For PbS (rock salt), I want to know at which share of S replaced by Se the lattice parameter a equals 5.9420 Å to within 0.0100 Å. I run SIESTA 5.4.2 with PBEsol at a series of settings to find out. Runs are possible only at 0, 25, 50, 75 and 100 %, so the answer has to come from these settings.

I started at 100 %, which gives 6.1479 Å. Since the first value, taken at one end of the available settings, was too high, the remaining candidates all lie on a single side. Next comes 50 %, and it gives 6.0508 Å. The result is still short of the target, so I went further, to 0 %. The result there is 5.9409 Å. This is within the tolerance, so I stopped the search after three runs. The runs, interpolated, give about 0.5 % as the setting for exactly 5.9420 Å.